# Screening of crystals that contain sulfur for a chosen mean nearest-neighbour distance

I searched 10 crystals that contain sulfur for a mean nearest-neighbour distance of 2.62 Å within 0.01 Å. The mean nearest-neighbour distance of each candidate was computed individually with rev-vdW-DF2 in VASP 6.6.1.

For all candidates the mean atomic mass is known beforehand, as shown here.

| candidate | mean atomic mass (u) |
|---|---|
| Si3GeS8 (I-42m) | 34.4 |
| CrGaS2I2 (Pmm2) | 73.3 |
| Nb3WTe7S (Pm) | 115.7 |
| VMoS4 (P-6m2) | 45.9 |
| TaS2 (R3m) | 81.7 |
| Mg2Mn2Te2SeS (P4mm) | 65.6 |
| Ge2Pb2Se7S (Cm) | 95.4 |
| VReTe2S2 (P-6m2) | 92.7 |
| Bi6Te3SeS5 (Cm) | 125.1 |
| ReMoSeS3 (Pmm2) | 76.2 |

Earlier results show a tendency among crystals that contain sulfur: a higher mean atomic mass mostly goes with a larger mean nearest-neighbour distance. This served as a guide for the choice.

I began with CrGaS2I2, which gave 2.53 Å. With the result too low, a higher mean atomic mass was called for, and TaS2 (81.7 u) came next, giving 2.48 Å. Against expectation, TaS2 moved the value away from the target, and the mean atomic mass is therefore not the whole story. As the result was below the target, the next candidate needed a higher mean atomic mass. Ge2Pb2Se7S, with 95.4 u, gave 2.62 Å. This crystal is the one that was sought, and the search ended after three runs.